Screening crystals that contain gallium for a target band gap

Using RPBE in SIESTA 5.4.2, I went through 11 crystals that contain gallium one at a time to find one with a band gap of 0.9 eV, allowing 0.1 eV. All structures had been relaxed with PBEsol first, and the calculations here were done on those. The table below gives the known mean atomic mass of each candidate.

```
candidate	structure	mean atomic mass (u)
GaAgTe2	R-3m	108.20
AlGaIn4N6	P3m1	53.34
Al2GaBiO6	Pm	42.87
AlGa3O6	Cm	33.21
Ti6GaAs	P-6m2	53.98
ScGaN2	R-3m	35.67
ScGa3In2N6	P3m1	47.32
AlGa	R-3m	48.35
AlGa3P2N2	P3m1	40.76
Sc3Al2GaN6	C2/m	28.55
ScGaInN3	P3m1	45.25
```

Among crystals that contain gallium, earlier results showed mean atomic mass and band gap mostly moving in opposite directions: a higher mean atomic mass usually meant a smaller band gap. This guided the choice. My first pick was AlGaIn4N6, with a result of 0.4 eV. Too low, so I moved to a lower mean atomic mass and tried Al2GaBiO6, whose mean atomic mass is 42.87 u. The result was 2.4 eV. Joining the last two results with a straight line gave about 50.72 u for the mean atomic mass needed. I picked AlGa (48.35 u), the nearest one left, and got 0.0 eV. The last two points, on a straight line, pointed to a mean atomic mass of about 46.30 u. Among the remaining crystals, ScGa3In2N6 with 47.32 u was closest. It gave 0.9 eV. The result was within the tolerance, so the search among the crystals ended here after four runs.